Which of 14 crystals that contain aluminium has a density of 10.279 g/cm³, within 0.100 g/cm³? To find out, we calculate the density with WC in GPAW for one candidate after another. Each candidate's mean atomic mass is known in advance and appears in the table below.

```
candidate           mean atomic mass (u)
Mg3AlSi8 (R-3m)                    27.05
ScAlO3 (R3c)                       23.99
Al3GaAs2N2 (P-4m2)                 41.07
AlGa3AsP3 (Cm)                     50.50
TiAl2 (I4/mmm)                     33.94
Al2Mo (I4/mmm)                     49.97
MgAlSi4 (P2/m)                     27.27
AlGa2Sb2As (P3m1)                  80.81
Al3GaAs3P (Cm)                     50.80
Hf4Al2CN (P-3m1)                   99.24
GaAlAs2 (P4/mmm)                   61.64
Al2Ru (I4/mmm)                     51.68
GaAlN2 (R-3m)                      31.18
Al2Mo (P4/mmm)                     49.97
```

Earlier results for crystals that contain aluminium show that those with a higher mean atomic mass mostly have a higher density. This guides the choice of the next candidate.

1. The search begins with AlGa2Sb2As, and the result is 4.993 g/cm³.
2. The value lies below the target. The next candidate, Hf4Al2CN, has a higher mean atomic mass of 99.24 u and yields 10.338 g/cm³.

This is the crystal we were looking for, and the search ends here.